Finding a crystal with the wanted density among crystals that contain copper

The question: which of 10 crystals that contain copper has a density of 18.419 g/cm³, within 0.300 g/cm³? We calculate the density with r2SCAN in the unnamed code, one candidate at a time.

For each candidate we already know the mean atomic mass, shown in the table below.

| candidate | structure | mean atomic mass (u) |
|---|---|---|
| CuRu3 | P4/mmm | 91.7 |
| Ti2Al9Ni2Cu2 | P3m1 | 38.9 |
| NbCu3Se3S | R3m | 69.1 |
| MgCu2SnS4 | I-42m | 49.8 |
| Co2CuBiO4 | C2/m | 56.8 |
| BaCu2S2 | I4/mmm | 65.7 |
| Ga3CuP2Se2 | P-4m2 | 61.6 |
| CuPt3 | Cmmm | 162.2 |
| Sc2AlCu | P4/mmm | 45.1 |
| La2TiCuS6 | Fm-3m | 58.2 |

Among crystals that contain copper, a higher mean atomic mass mostly goes with a higher density, according to earlier results. That helps us pick the next candidate. Starting with NbCu3Se3S, we get 5.176 g/cm³. The value is too low. Going to a higher mean atomic mass, the next candidate is CuPt3 at 162.2 u, giving 18.623 g/cm³. That is within the tolerance, so the search is over.